Among 12 germanium-doped crystals, the one with a substitution energy of 1.156 eV, within 0.200 eV, is sought. The substitution energy is calculated with LDA in the unnamed plane-wave code for one candidate at a time. Values of change in volume per atom from earlier calculations are given for each candidate in the following table.

| candidate | crystal structure | defect | change in volume (%) |
|---|---|---|---|
| InGaZnO4 | R3m | Ge-doped, cell of 28 atoms | 1.203 |
| Al3GaO6 | R3 | Ge-doped, cell of 40 atoms | 1.153 |
| Cd2SnO4 | Pbam | Ge-doped, cell of 28 atoms | -2.279 |
| Sc3InN4 | Cmmm | Ge-doped, cell of 32 atoms | 5.091 |
| Al4CuPt | R-3m | Ge-doped, cell of 24 atoms | 0.052 |
| YIr2Si2 | I4/mmm | Ge-doped, cell of 25 atoms | 0.653 |
| InPS4 | I-4 | Ge-doped, cell of 30 atoms | 0.320 |
| Ta2Si | Ibam | Ge-doped, −1% biaxial strain in the (100) plane, cell of 24 atoms | 0.302 |
| SiC | wurtzite | Ge-doped, cell of 36 atoms | 4.478 |
| Ti2Ga | P6_3/mmc | Ge-doped, cell of 36 atoms | -0.188 |
| GaInSbAs | R3m | Ge-doped, cell of 28 atoms | 0.855 |
| Sc2InN3 | P-3m1 | Ge-doped, +3% biaxial strain in the (0001) plane, cell of 24 atoms | -0.585 |

Candidates are selected using a trend found in earlier results for germanium-doped crystals: those with a larger change in volume per atom mostly have a higher substitution energy.

The search starts with Ge-doped Cd2SnO4, which gives 0.081 eV. The last result falls short of the target. A candidate with a larger change in volume per atom is therefore calculated: Ge-doped Ti2Ga (-0.188 %), which yields -0.651 eV. The calculation of Ge-doped Ti2Ga does not follow the rule of thumb, as the result moved away from the target. Other factors besides the change in volume per atom are thus involved, and the search continues. A larger change in volume per atom is sought in the next candidate because the last result lies below the target. This leads to Ge-doped Al3GaO6, with 1.153 %, which gives 3.037 eV. From the last two results, a linear estimate points to a change in volume per atom of roughly 0.469 %. Among those left, Ge-doped InPS4 is closest with 0.320 %. It returns 1.182 eV. This crystal is therefore accepted as the one looked for, and the search is concluded.